Finding the biaxial strain in the (110) plane that gives KNbO3 (cubic perovskite) a desired volume per atom

We want to find the biaxial strain in the (110) plane at which KNbO3 (cubic perovskite) has a volume per atom of 12.642 Å³, to within 0.020 Å³, using PBE calculations in Quantum ESPRESSO. Calculations are available only at the following settings: -2.25, -1.5, -0.75 and 0 %.

The search opens with a run at -0.75 %, which gives 12.912 Å³. With the result too high, we can rely on a simple physical fact: stretching a crystal usually gives it more volume. The setting that this suggests next is -1.5 %, and it gives 12.781 Å³. Following a straight line through the previous two results leads to about -2.30 %, so the next run is at -2.25 %. It gives 12.651 Å³. This is within the tolerance, so -2.25 %, with 12.651 Å³, answers the question after three runs.